Among 9 crystals of space group C2/m, a crystal with a transverse speed of sound of 3.2 km/s, within 0.1 km/s, is sought. The candidates are calculated individually with r2SCAN in VASP. Previous calculations give the following mean nearest-neighbour distances for the candidates.

| candidate | mean nearest-neighbour distance (Å) |
|---|---|
| Sc3AlN4 | 2.166 |
| MgVO2 | 2.085 |
| Sc3GaN4 | 2.173 |
| Si3Sn | 2.405 |
| Ca6Si2SO | 2.547 |
| AlNi | 2.439 |
| Sc3InN4 | 2.223 |
| Ta4NbMo | 2.785 |
| SiO2 | 1.769 |

In earlier results for crystals of space group C2/m, the mean nearest-neighbour distance and the transverse speed of sound mostly move in opposite directions, so that a larger mean nearest-neighbour distance tends to accompany a lower transverse speed of sound. This informs the choice of candidate.

Ta4NbMo is calculated first. Its transverse speed of sound is 2.2 km/s. The last value being too low, Ca6Si2SO follows, with a smaller mean nearest-neighbour distance of 2.547 Å. It returns 3.2 km/s. This is the crystal that was sought, and the search ends here.